Ti2C (Fd-3m): finding the right biaxial strain in the (110) plane for a target mean nearest-neighbour distance

Take Ti2C (Fd-3m). Which biaxial strain in the (110) plane gives it a mean nearest-neighbour distance of 2.0848 Å, to within 0.0020 Å? We'll find out by running PBEsol in Quantum ESPRESSO. Runs are possible at -1.6, -0.8, 0, +0.8 and +1.6 %. That's the full list.

First run: -0.8 %. Result: 2.0803 Å. Our value is too low. Because stretching a crystal usually moves its atoms apart, the next step is 0 %. It gives 2.0879 Å. So the search ends without a match. The target is 2.0848 Å. It sits between -0.8 % and 0 %. There is no setting between those two. The best we have is 0 %, which gives 2.0879 Å. A linear estimate puts the target at about -0.33 %.